Search over biaxial strain in the (001) plane for the mean nearest-neighbour distance of PtSi (Pnma)

Target for PtSi (Pnma): mean nearest-neighbour distance of 2.4113 Å, tolerance 0.0009 Å. The setting varied is biaxial strain in the (001) plane. Calculations use PBEsol in VASP. The grid of settings is fixed at -3.6, -2.4, -1.2 and 0 %, so every run has to use one of these.

Run 1: 0 %, result 2.4224 Å. As stretching a crystal usually moves its atoms apart, a value that is too high calls for a step toward −1.2 %. That run gives 2.4175 Å.

The last two runs put the target at about −2.7 % on a straight line. The closest setting, −2.4 %, gives 2.4112 Å. This is within tolerance of the target, so the search ends.